**Searching among crystals of space group R3m for a crystal with a chosen volume per atom**

Which of 11 crystals of space group R3m has a volume per atom of 27.7 Å³, to within 0.6 Å³? The volume per atom is calculated for one candidate after another with LDA in SIESTA.

For all candidates the mean atomic mass is known in advance, as the table shows.

| candidate | mean atomic mass (u) |
|---|---|
| AlBAsN | 32 |
| Sn3Pb4Se7 | 124 |
| Al5Ga2Sb2As5 | 64 |
| Zn2SbBr | 83 |
| TiMoN | 53 |
| Zn5Hg2TeS6 | 75 |
| GeSnSb2 | 109 |
| Ge3C2 | 48 |
| Au4GeC2 | 126 |
| MgZn3HgS5 | 58 |
| LiYNCl | 36 |

The choice of candidates draws on earlier results for crystals of space group R3m, in which those with a higher mean atomic mass mostly show a larger volume per atom.

The first candidate is Ge3C2, with a volume per atom of 14.4 Å³. Since the result is too low, GeSnSb2 is chosen next for its higher mean atomic mass of 109 u, and it gives 31.3 Å³. Since the result is above the target, Zn5Hg2TeS6 is chosen next for its lower mean atomic mass of 75 u. Its result is 21.7 Å³. The value lies below the target. A candidate with a higher mean atomic mass is needed. Zn2SbBr, at 83 u, gives 27.4 Å³. The target is reached with Zn2SbBr, at 27.4 Å³. In total, four runs were needed.